The question here is which of 11 crystals with the rock-salt structure has a Drude plasma energy of 7.705 eV, within 0.200 eV. The Drude plasma energy is calculated for one candidate at a time with PBEsol in ABINIT.

From earlier calculations, the volume per atom is available for every candidate. These values appear in the table that follows.

```
candidate  volume per atom (Å³)
ZrC                      12.738
ScP                      18.121
HfN                      11.370
TiC                       9.901
ZrN                      11.804
TiN                       9.290
ScAs                     19.831
YS                       20.350
HfC                      12.245
NbC                      11.030
ScS                      17.033
```

Within crystals with the rock-salt structure, earlier results show that the Drude plasma energy is mostly lower where the volume per atom is larger. This tendency guides the selection.

Starting with ScP, the calculation gives 3.242 eV.

The result is too low, so the next candidate should have a smaller volume per atom: NbC, at 11.030 Å³, which gives 7.579 eV.

At 7.579 eV, the result for NbC meets the target. In all, two runs were needed.